## Screening of films that contain strontium for a given ionisation energy

Among 9 films that contain strontium, we searched for one with an ionisation energy of 5.9 eV to within 0.2 eV. Each candidate was calculated in turn with r2SCAN+rVV10 as implemented in the unnamed plane-wave code. Previous calculations give the band gap of all candidates. They are summarised in the table that follows.

| candidate | crystal structure | film | band gap (eV) |
|---|---|---|---|
| BaSrCa2Sb2O(100) | I4mm | 4.8 Å | 0.9 |
| SrTa2O6(11-20) | P-31m | 10.6 Å | 4.7 |
| Sr2Ca2BiSbO(100) | I4mm | 9.5 Å | 0.2 |
| SrGeF6(110) | Fm-3m | 8.9 Å | 5.5 |
| Sr2FeO3(010) | Immm | 7.6 Å | 0.4 |
| SrCaCu2P2(11-20) | P-3m1 | 8.0 Å | 0.9 |
| Sr3SiO(100) | Pnma | 14.1 Å | 0.2 |
| SrW2O6(010) | C2/m | 17.6 Å | 1.6 |
| SrNiO3(10-10) | P6_3mc | 9.3 Å | 1.7 |

Among films that contain strontium, a larger band gap mostly goes with a higher ionisation energy, according to earlier results. We use this to guide the search.

The first calculation, for Sr2Ca2BiSbO(100), gave 2.7 eV. The value was too low. The next candidate, SrNiO3(10-10), has a larger band gap of 1.7 eV, and it gave 4.5 eV. To raise the result, the next candidate needed a larger band gap. SrTa2O6(11-20), with 4.7 eV, gave 8.0 eV. After three runs, no candidate met the search criterion. The values obtained, together with the selection rule, place the band gap of the sought crystal between 1.7 eV and 4.7 eV. No remaining untested crystal has a band gap in that range. The nearest value, 4.5 eV, was obtained for SrNiO3(10-10).